## Candidates from films that contain platinum with a target density of states near the Fermi level

Among 14 films that contain platinum, a density of states near the Fermi level of 0.30 states/eV per atom (tolerance 0.04 states/eV per atom) is sought. Each candidate is calculated in turn with r2SCAN using VASP.

Previously calculated mean nearest-neighbour distance for each candidate:

```
candidate,crystal structure,film,mean nearest-neighbour distance (Å)
Pt2SiGe(100),Pmma,7.4 Å,2.448
Al3NiCuPt(110),P4mm,8.4 Å,2.502
LaInPt(10-10),P-62m,19.8 Å,2.917
PdPtSi(010),Amm2,3.7 Å,2.339
LiSc2Pt(110),Heusler,6.9 Å,2.797
HgPt3(111),Cu3Au type,9.3 Å,2.791
PtSn4(110),Ccce,5.6 Å,2.683
CuPt(100),C2/m,10.6 Å,2.563
PtTe(10-10),NiAs type,14.6 Å,2.783
CoPtSi2(001),P2_1,14.1 Å,2.337
YGaPt(10-10),P-62m,18.9 Å,2.739
PtRu5(010),Pmmn,12.9 Å,2.599
NiPtRu2(110),Pmmm,4.3 Å,2.515
BaPtGe(001),P2_13,6.7 Å,2.614
```

Trend from earlier results, limited to films that contain platinum: larger mean nearest-neighbour distance, mostly higher density of states near the Fermi level. Candidates are picked accordingly.

For HgPt3(111), the first candidate, the density of states near the Fermi level comes out as 1.02 states/eV per atom. The result exceeds the target. Next is a crystal with a smaller mean nearest-neighbour distance, Pt2SiGe(100) (2.448 Å), which gives 0.23 states/eV per atom. A straight line through the last two results puts the target at a mean nearest-neighbour distance of about 2.478 Å. Of the remaining candidates, Al3NiCuPt(110) comes nearest, with 2.502 Å. It gives 0.32 states/eV per atom. This is the crystal that was looked for, after three runs.